## Setting thickness of a film with (11-20) faces so that CdSiN2 (R3m) has the wanted surface energy

The aim is to find the thickness of a film with (11-20) faces at which CdSiN2 (R3m) has a surface energy of 0.842 J/m², to within 0.020 J/m². The runs use MACE-MPA-0+D3(BJ) in MACE. Only the settings 4.8, 6.3, 7.9 and 9.5 Å are available, so the search is limited to these values.

We start at 7.9 Å and get 0.799 J/m². That is too low. One run does not show which way to go, so a second run follows at 6.3 Å. It gives 0.855 J/m². The value lies within the tolerance of the target, so no further runs are needed.